Among 10 crystals of space group I422, one is to be found whose maximum zone-centre phonon frequency without LO shift equals 475.13 cm⁻¹ within a tolerance of 10.00 cm⁻¹. The candidates are calculated one after another, with MACE-MPA-0 in MACE.

Below, each candidate is listed together with its known mean atomic mass.

```json
[
  {"candidate": "LiCr2InF8", "mean atomic mass (u)": 31.5},
  {"candidate": "KLiSn4I10", "mean atomic mass (u)": 111.9},
  {"candidate": "LiInNi2F8", "mean atomic mass (u)": 32.6},
  {"candidate": "Al4CuAg", "mean atomic mass (u)": 46.6},
  {"candidate": "MnFeSi4", "mean atomic mass (u)": 37.2},
  {"candidate": "Ta4NiRu", "mean atomic mass (u)": 147.3},
  {"candidate": "MnFeGe4", "mean atomic mass (u)": 66.9},
  {"candidate": "In4NiCu", "mean atomic mass (u)": 96.9},
  {"candidate": "In4NiAg", "mean atomic mass (u)": 104.3},
  {"candidate": "ZnAl4Ni", "mean atomic mass (u)": 38.7}
]
```

Among crystals of space group I422, a higher mean atomic mass has mostly been found to go with a lower maximum zone-centre phonon frequency without LO shift. The choice of candidates is guided accordingly. A first calculation is made for In4NiCu, giving 174.23 cm⁻¹. As the result is too low, LiCr2InF8 is taken next, its mean atomic mass of 31.5 u being lower. The calculation gives 474.62 cm⁻¹. The value of 474.62 cm⁻¹ for LiCr2InF8 is close enough to the target, so no further candidates are calculated.